To find a mean nearest-neighbour distance of 1.6503 Å within 0.0500 Å among 10 crystals of two elements, we calculated the candidates one at a time with SevenNet-0 in SevenNet. For each candidate, the mean atomic mass is already available:

| candidate | mean atomic mass (u) |
|---|---|
| CdTe (zinc blende) | 120.00 |
| Nb2O5 (Pmmn) | 37.97 |
| NbMo (CsCl type) | 94.43 |
| SiO2 (P4_12_12) | 20.03 |
| Au2Bi (cubic Laves) | 200.97 |
| LaTe (rock salt) | 133.25 |
| Ti3Cu (Cu3Au type) | 51.79 |
| Pt2Si (Pnma) | 139.41 |
| PtSn (NiAs type) | 156.90 |
| MgO (CsCl type) | 20.15 |

For crystals of two elements, earlier results point to a rule: a higher mean atomic mass usually means a larger mean nearest-neighbour distance. That guides the choice of candidates.

1. A first calculation for Au2Bi gives a mean nearest-neighbour distance of 3.0316 Å.
2. Since that is too high, we pick MgO, whose mean atomic mass is lower at 20.15 u. Its result is 2.3015 Å.
3. Too high. We move to a lower mean atomic mass and try SiO2 (20.03 u), which gives 1.6244 Å.

That fits, so the search stops with this crystal.